Finding the biaxial strain in the (001) plane at which LiLaW2O8 (I-4) reaches a chosen volume per atom

For LiLaW2O8 (I-4), the question is what biaxial strain in the (001) plane gives a volume per atom of 12.67 Å³, within 0.02 Å³. Runs at different settings were calculated in VASP with PBEsol. No settings other than -3, -2, -1 and 0 % can be used in the calculations.

A first run is made at 0 %, and it gives 13.16 Å³. At this stage the value is too high. Since stretching a crystal usually gives it more volume, the search moved to −2 %, and the calculation there gave 12.83 Å³. A linear estimate from the last two runs gives about −3.0 %. The next run is therefore made at −3 %, the nearest available setting, and gives 12.68 Å³. Since this lies within the tolerance, no further runs are needed.

The following table gathers every run from this section, listed in the order they were made.

| strain (%) | volume per atom (Å³) |
|---|---|
| 0 | 13.16 |
| −2 | 12.83 |
| −3 | 12.68 |